At which strain along [11-20] under uniaxial stress does Sb8Te9 (R-3m) have a transverse strain of 0.4 %, within 0.1 %? We answer this question with PBE+D3(BJ) calculations in VASP 6.6.1. We can only run the calculations at -2, -1, +1 and +2 %.

The first run, at −2 %, gives 0.7 %. So far the result is too high. We know that a crystal that is stretched in one direction usually shrinks across it. This points to −1 %, which yields 0.3 %.

This lies within the tolerance of the target, so the search ends after two runs. By interpolation between the runs, the value of exactly 0.4 % corresponds to about −1.25 %.